### Using pressure to adjust the mean nearest-neighbour distance of Y2AlFeO6 (Fm-3m)

Calculations with SevenNet-l3i5 in SevenNet are used to answer one question: at which pressure does Y2AlFeO6 (Fm-3m) reach a mean nearest-neighbour distance of 2.008 Å, within 0.003 Å? Only a fixed set of settings can be run: 0, 5, 10 and 20 GPa.

A first calculation at 0 GPa gives 2.021 Å. Here the result is too high. Since pressure usually brings the atoms closer together, we can tell where to look rather than guess. The next run uses 10 GPa, and it yields 1.992 Å.

The last two runs define a straight line. It meets the target at about 4.5 GPa, so we take the nearest setting, 5 GPa. The result is 2.007 Å. This meets the target of 2.008 Å within the tolerance. The search took three runs.